We want a density of 4.61 g/cm³ for ScZnAlO4 (R3m), within 0.01 g/cm³. The setting to change is the biaxial strain in the (0001) plane. All runs are PBEsol calculations in the unnamed code. The available settings are -3, -2, -1 and 0 %. Runs at any other setting are not possible.

The first run, at 0 %, gives 4.44 g/cm³. With the value too low, and knowing that stretching a crystal usually lowers its density, we choose −2 %. This run gives 4.55 g/cm³. A linear estimate puts the target at about −3.1 %. We choose the nearest setting, −3 %. The run gives 4.61 g/cm³. The value matches 4.61 g/cm³ within the tolerance, and no further run is needed.